The task is to find, among 11 crystals that contain lanthanum, a crystal whose bulk modulus is 169 GPa to within 6 GPa. The bulk modulus is computed with PBEsol in VASP 6.6.1, one crystal after another. Earlier calculations give the formation energy of each candidate, as listed in the table below.

```
candidate         structure  formation energy (eV/atom)
La2SO2                P-3m1                     -3.2494
La4SbP3               Pm-3m                     -1.4109
La4Sb3P               Pm-3m                     -1.2675
LaLuV2O8              I-4m2                     -3.1026
LaSc2N3               P-3m1                     -1.7157
LaNbO3     cubic perovskite                     -2.8754
KLaZr2O6             P4/mmm                     -3.3013
LaAlSe3    cubic perovskite                     -1.1372
LaAl4                I4/mmm                     -0.3417
LaTlS2                 R-3m                     -1.5025
LaYAl2O6             P4/mmm                     -3.3925
```

Previous results for crystals that contain lanthanum indicate that the bulk modulus is mostly lower when the formation energy is higher. That helps us choose among the candidates.

1. The first candidate is LaAlSe3, and its bulk modulus comes out as 74 GPa.
2. As the value falls short of the target, the next candidate is chosen with a lower formation energy. This is LaNbO3 (-2.8754 eV/atom), which yields 204 GPa.
3. The value exceeds the target, so LaSc2N3, with a higher formation energy of -1.7157 eV/atom, comes next and gives 171 GPa.

This is the crystal that meets the target of 169 GPa, so the search is complete.